**Search for the pressure that gives Ti2NbVO8 (C2/m) a target mean nearest-neighbour distance**

For Ti2NbVO8 (C2/m), the pressure is varied until the mean nearest-neighbour distance equals 1.973 Å within 0.001 Å. All runs use PBE in VASP. Runs can be performed at the following settings only: 0, 1.5, 3 and 6 GPa.

First, 1.5 GPa is tried, giving 1.975 Å. The value so far is too high. Since pressure usually brings the atoms closer together, 3 GPa was run next. It gave 1.973 Å. The target of 1.973 Å is met within the tolerance. The search is complete after two runs.